To find out which pressure gives Zn2Al3InO8 (R-3m) a lattice parameter a of 5.7030 Å, within 0.0060 Å, we carry out a series of PET-MAD-S 1.6 calculations in UPET. Calculations are available only at the following settings: 0, 4, 8 and 12 GPa.

The first run, at 0 GPa, gives 5.7882 Å. With the result too high, we can rely on a simple physical fact: pressure usually shortens the lattice parameters. The setting that this suggests next is 8 GPa, and it gives 5.7010 Å. Since this agrees with 5.7030 Å within the tolerance, the search is complete after two runs.